# Screening crystals that contain tin by minimum direct gap

There are 10 crystals that contain tin to choose from. We want one whose minimum direct gap is 3.393 eV, within 0.100 eV, and we calculate one candidate at a time with r2SCAN in the unnamed plane-wave code. A different method, PBEsol, was used to relax the structures first.

The table below gives the mean atomic mass of each candidate, which is known in advance.

```
candidate           mean atomic mass (u)
BaCaSn2O6 (Pm)                      51.1
Si2GeSnO8 (Imm2)                    31.3
SnO2 (Pbca)                         50.2
TiSnPb2O6 (R3m)                     67.7
Ge5SnSe6 (Pm)                       79.6
NaTlSn2I6 (P4/mmm)                 122.6
ZnSn5O6 (Cm)                        62.9
Hf3SnO8 (Pmm2)                      65.2
BeSnP2 (I-42d)                      47.4
Al4SnO8 (C2/m)                      27.3
```

In earlier results for crystals that contain tin, crystals with a higher mean atomic mass mostly show a smaller minimum direct gap. The choice of candidate follows this trend. The first candidate is BeSnP2, which gives 1.308 eV. We are below the target, so the next crystal should have a lower mean atomic mass. Al4SnO8 fits, with 27.3 u, and gives 4.377 eV. A linear estimate from the last two results points to a mean atomic mass of about 33.7 u. Among the remaining crystals, Si2GeSnO8 is closest at 31.3 u, and it yields 3.407 eV. The result lies within the tolerance, so we have found the crystal we wanted after three runs.